# Finding the share of Co replaced by Fe that gives CoSn (P6/mmm) its wanted density

For CoSn (P6/mmm), we search for the share of Co replaced by Fe that brings the density to 8.996 g/cm³, within 0.030 g/cm³. Each run uses PBEsol in VASP. Only the settings 0, 33.3, 66.7 and 100 % are available for a run, and the search stays within them.

We start at 100 % and obtain 8.468 g/cm³. The search starts at the end of the available range, but the value there is too low. As a result, every remaining candidate lies on one side, and 66.7 % comes next. It yields 8.685 g/cm³. From a straight line through the last two points, the target lies at about 19 %. The nearest setting, 33.3 %, gives 8.827 g/cm³. The value moves toward the target without reaching it. A run further on, at 0 %, returns 8.999 g/cm³. With this value inside the tolerance, no further run is needed.